Aim: find the biaxial strain in the (001) plane at which Si3Sn (P-4m2) has a volume per atom of 24.7 Å³ (tolerance 0.1 Å³). Method: PBE, run in GPAW 26.7.0. We are restricted to -3, -1.5, 0, +1.5 and +3 %. Any other setting cannot be run.

First run at +1.5 %: 24.3 Å³. The result is too low, and stretching a crystal usually gives it more volume. Moved to +3 % accordingly, which gives 24.7 Å³. This is close enough to 24.7 Å³, so the search ends here, after two runs.